At which biaxial strain in the (010) plane does the mean nearest-neighbour distance of TiWO5 (Amm2) reach 1.897 Å, within 0.001 Å? Calculations with PET-OMAD-S in UPET 0.3.1 answer this. Runs are possible only at -1.2, 0, +1.2 and +2.4 %.

We start at 0 %. The result is 1.882 Å. The value so far is too low. We know that stretching a crystal usually moves its atoms apart. This points to +1.2 % as the next setting. It gives 1.889 Å. A straight line through the two latest points suggests +2.6 %. Running at +2.4 %, as close as the settings allow, gives 1.897 Å. This is close enough to the target of 1.897 Å. The search is complete.